### Locating a given elastic constant C33 among crystals that contain germanium

To identify which of 9 crystals that contain germanium had an elastic constant C33 of 86.75 GPa within 20.00 GPa, the candidates were calculated individually with r2SCAN in VASP. Earlier calculations had already provided the mean nearest-neighbour distance for each candidate, as shown below.

| candidate | structure | mean nearest-neighbour distance (Å) |
|---|---|---|
| ZrSiGeSnO8 | I-4m2 | 1.76 |
| GeC | wurtzite | 1.98 |
| Be2SiGeAs4 | I-4 | 2.29 |
| Ca6SiGeO2 | P4/mmm | 2.55 |
| GeS2 | P3_121 | 2.23 |
| Si2Ge | P3m1 | 2.38 |
| LaNbGe2O8 | I-4m2 | 1.84 |
| CaGe2 | R-3m | 2.70 |
| HfGeO4 | P-42_1m | 1.93 |

The choice of candidates was guided by earlier results for crystals that contain germanium, in which the elastic constant C33 was mostly lower where the mean nearest-neighbour distance was larger.

The first calculation, for HfGeO4, yielded 507.75 GPa. Being too high, the result led to the choice of CaGe2, a crystal with a larger mean nearest-neighbour distance of 2.70 Å, which yielded 91.34 GPa. This crystal satisfied the requirement of 86.75 GPa, and the search closed after two runs.